### Search over strain along [0001] under uniaxial stress for a chosen volume per atom of Li (R-3m)

Calculations with PBEsol in VASP were used to find at which strain along [0001] under uniaxial stress the volume per atom of Li (R-3m) came to 20.06 Å³, within 0.02 Å³. The runs were restricted to the following settings: -1, 0, +1 and +2 %.

Starting at +1 %, the calculation returned 20.19 Å³.

0 % was tried next and gave 20.07 Å³. It had been chosen because the value was too high and because stretching a crystal usually gives it more volume.

With this value inside the tolerance, the search was complete after two runs.